Which of 12 germanium-doped crystals has a change in volume per atom of 1.11 %, within 0.20 %? The change in volume per atom is calculated with CHGNet 0.3.0+D3(BJ) in the chgnet package, one candidate at a time. Previous calculations provide the distance to the site's neighbours for all candidates:

| candidate | crystal structure | defect | mean distance to neighbours (Å) |
|---|---|---|---|
| Si4SnC5 | R3m | Ge-doped, cell of 30 atoms | 1.9763 |
| AlGaB4N6 | Pm | Ge-doped, cell of 24 atoms | 1.8246 |
| In2Si2O7 | C2/m | Ge-doped, cell of 33 atoms | 1.7473 |
| RbNa2BO3 | Pmmn | Ge-doped, cell of 28 atoms | 1.7619 |
| Ga4SeS3 | P3m1 | Ge-doped, cell of 32 atoms | 2.4489 |
| Al5GaSb2P4 | Cm | Ge-doped, cell of 24 atoms | 2.4749 |
| Ga4Te3S | P3m1 | Ge-doped, −2% biaxial strain in the (0001) plane, cell of 32 atoms | 2.6509 |
| InSe | P6_3/mmc | Ge-doped, −4.5% biaxial strain in the (0001) plane, cell of 32 atoms | 2.5385 |
| GaIn3As4 | P-43m | Ge-doped, cell of 32 atoms | 2.4655 |
| Zn3P2 | P4_2/nmc | Ge-doped, cell of 40 atoms | 2.5018 |
| Ga2SbAs | P-4m2 | Ge-doped, cell of 32 atoms | 2.4580 |
| BaCd2P2 | P-3m1 | Ge-doped, cell of 30 atoms | 2.7186 |

Among germanium-doped crystals, a larger distance to the site's neighbours mostly goes with a smaller change in volume per atom, according to earlier results. The search uses this as a guide.

1. For a start, Ge-doped AlGaB4N6 is taken. Its change in volume per atom is 6.63 %.
2. Too high. The search moves to a larger distance to the site's neighbours and takes Ge-doped BaCd2P2 (2.7186 Å). Its result is 0.77 %.
3. Joining the last two results by a straight line suggests a distance to the site's neighbours of about 2.6667 Å. Ge-doped Ga4Te3S, at 2.6509 Å, is the nearest remaining candidate and gives -0.14 %.
4. Contrary to the rule of thumb, Ge-doped Ga4Te3S takes the value away from the target. So the distance to the site's neighbours does not settle everything. The search proceeds. Since the value is too low, Ge-doped Ga4SeS3 is chosen next for its smaller distance to the site's neighbours, 2.4489 Å. It gives 0.59 %.
5. That is too low, so the next candidate has a smaller distance to the site's neighbours: Ge-doped Si4SnC5, with 1.9763 Å. It gives 1.16 %.

The result meets the target value 1.11 %. This crystal is the one sought, found after five runs.